Sought among 12 crystals that contain calcium: a Young's modulus of 19 GPa, within 3 GPa. Candidates are calculated one at a time with PET-OMAD-S in UPET.

The volume per atom of the candidates, from earlier calculations:

```
candidate,structure,volume per atom (Å³)
CaPb3Se2S2,R-3m,26.42
CaMg2Bi2,P-3m1,29.45
CaMgSi,P4/nmm,22.71
CaMg7Ge4,P-43m,22.44
Ca2YInTe5,P2_1,31.03
SrCa,P4/mmm,45.91
Ca2CdSnS4,P4/mmm,21.99
CaSi2,P4_332,21.07
CaTiPN,R3m,14.44
Ca4As2O,I4/mmm,22.09
CaH2,fluorite,12.74
BaCaMg4As4,P2/m,24.81
```

Previous results for crystals that contain calcium mostly pair a larger volume per atom with a lower Young's modulus, and candidates are chosen accordingly.

First candidate: Ca4As2O, 103 GPa. The value is above the target, so the next candidate has a larger volume per atom. This is SrCa (45.91 Å³), which gives 19 GPa. Close enough to 19 GPa, so this is the crystal sought.